Screening crystals of space group P4/nmm by elastic constant C13

Using SevenNet with SevenNet-l3i5, the elastic constant C13 is calculated for one candidate at a time, to find which of 11 crystals of space group P4/nmm has a value of 123.47 GPa, within 4.00 GPa. The table below lists the volume per atom of each candidate, taken from earlier calculations.

| candidate | volume per atom (Å³) |
|---|---|
| MgZn2SiO5 | 10.92 |
| Pt2Sb | 18.75 |
| NiIrGe | 13.48 |
| ZrWN | 14.47 |
| In2PF | 22.03 |
| SrZn2Ga2 | 20.93 |
| LaZnSbO | 21.81 |
| PdIrGe | 16.20 |
| CaZn2Ga2 | 19.48 |
| Lu2BiN | 21.86 |
| NaBiTeO | 22.89 |

Among crystals of space group P4/nmm, the elastic constant C13 has mostly been found to decrease as the volume per atom becomes larger in earlier results, so this helped decide which candidate to try next.

The first calculation is for Lu2BiN and gives 33.16 GPa. The result lies below the target, so PdIrGe is tried next, as its volume per atom is smaller (16.20 Å³). It gives 124.67 GPa. With this value inside the tolerance, this crystal is the one that was looked for.